The question addressed here is which biaxial strain in the (010) plane gives CsPbBr3 (Pnma) a density of 5.278 g/cm³, to within 0.005 g/cm³. Runs are carried out with PBEsol in GPAW. Calculations can be run only at the following settings: -1.5, -1, -0.5 and 0 %.

At 0 %, the starting point, the result is 5.245 g/cm³.

The value so far is too low. Since stretching a crystal usually lowers its density, the next setting lies on the side this indicates, and -0.5 % gives 5.276 g/cm³.

The result is within tolerance, which concludes the search.